**Bi2Sb2Te3S3 (Cm): finding the share of Te replaced by Se that gives the wanted lattice parameter b**

Here we look for a share of Te replaced by Se that brings the lattice parameter b of Bi2Sb2Te3S3 (Cm) to 4.0675 Å. The tolerance is 0.0060 Å. The runs use rev-vdW-DF2 in Quantum ESPRESSO. The calculations can be done at 0, 16.7, 66.7, 83.3 and 100 %. No other settings are available.

The first try is at 0 %, and it gives 4.1690 Å. Since the first setting was at the end of the list and gave a value that is too high, the remaining settings all lie on one side. We take 66.7 %. The result is 4.0851 Å. A straight line through the last two points meets the target at roughly 81 %. So we try 83.3 % next. The result is 4.0637 Å. That falls within the tolerance. We are done after three runs.